Which strain along [0001] under uniaxial stress brings the Fermi velocity of CuPt (R-3m) to a set value

We look for the strain along [0001] under uniaxial stress that brings the Fermi velocity of CuPt (R-3m) to 7.82 ×10⁵ m/s, allowing a deviation of 0.03 ×10⁵ m/s. The runs are PBEsol calculations carried out in Quantum ESPRESSO 7.5. Calculations are available only at 0, +1.5, +3 and +4.5 %, so the answer has to be chosen from among these settings.

A first calculation at 0 % yields 7.47 ×10⁵ m/s.

We started at one end of the available settings, and the value there is too low. Only the settings on the opposite side can help, so the next run uses +1.5 % and yields 7.66 ×10⁵ m/s.

A linear estimate based on the last two runs gives about +2.8 %. The nearest possible setting, +3 %, yields 7.83 ×10⁵ m/s.

This meets the target of 7.82 ×10⁵ m/s within the tolerance, which ends the search.